Our task concerns TiSnPb2O6 (P4/mmm). We look for the pressure at which its lattice parameter c is 3.958 Å, within 0.004 Å. The calculations use MACE-MPA-0+D3(BJ) and run in MACE. Only the following settings can be chosen for a run: 0, 4, 8 and 12 GPa.

We begin at 0 GPa. The first run gives 4.042 Å.
The current value is too high. Here the physics helps, since pressure usually shortens the lattice parameters. The next setting is therefore 8 GPa. It gives 3.982 Å.
Let us use a straight line through the last two results. It suggests about 11.2 GPa. The closest setting we can run is 12 GPa. The result there is 3.957 Å.
This is within the tolerance. So the search stops here.